Search over the biaxial strain in the (100) plane for TaSbO5 (Pm), target minimum direct gap 2.58 eV, tolerance 0.04 eV. Method LDA, program Quantum ESPRESSO. The calculations can be done at -1.6, -0.8, 0, +0.8 and +1.6 % and at no other settings.

The first calculation, at 0 %, yields 2.18 eV. Below target. To find the direction, a second run at −0.8 %: 2.38 eV. From a linear estimate through the last two points, the target lies at about −1.60 %. The nearest setting available is −1.6 %, which gives 2.56 eV. The target was 2.58 eV, and this result is within tolerance. Done.